## Data for crystals of space group Fm-3m: locating a given maximum zone-centre phonon frequency without LO shift

A maximum zone-centre phonon frequency without LO shift of 252 cm⁻¹, to within 30 cm⁻¹, is sought among 12 crystals of space group Fm-3m. Each candidate in turn is calculated with PBEsol in VASP 6.6.1. The following table lists the volume per atom of the candidates, drawn from calculations carried out earlier.

| candidate | volume per atom (Å³) |
|---|---|
| K3Sb | 37.012 |
| K2NaRhF6 | 14.532 |
| Mg2ZrHfO6 | 13.331 |
| SrHf2PbO6 | 13.802 |
| K3Bi | 39.088 |
| LiAg7 | 16.367 |
| YAl3 | 19.537 |
| GaRu3 | 13.664 |
| Rb2PdBr6 | 30.506 |
| K3As | 32.392 |
| Sr2ZrGeO6 | 12.393 |
| Ba2NbAlO6 | 12.484 |

The choice is guided by earlier results for crystals of space group Fm-3m: within that group, those with a larger volume per atom mostly show a lower maximum zone-centre phonon frequency without LO shift.

Beginning with LiAg7, the result is 291 cm⁻¹. The result is above the target, which points to a crystal with a larger volume per atom. YAl3, whose volume per atom is 19.537 Å³, gives 256 cm⁻¹. This crystal matches the target within the tolerance and is the one sought.